The aim is to find the strain along [111] under uniaxial stress at which Ge (diamond) has a density of 5.001 g/cm³, to within 0.004 g/cm³. Calculations were performed with PET-OMat-S using UPET. Calculations are available only at the following settings: 0, +0.75, +1.5 and +2.25 %.

The first run, at 0 %, gives 5.027 g/cm³. As stretching a crystal usually lowers its density, and the value obtained so far was too high, the search continued with +1.5 %. The result was 4.972 g/cm³. A linear estimate from the last two results places the target near +0.71 %. The closest setting, +0.75 %, gives 5.000 g/cm³. The search therefore ends, having required three runs in total.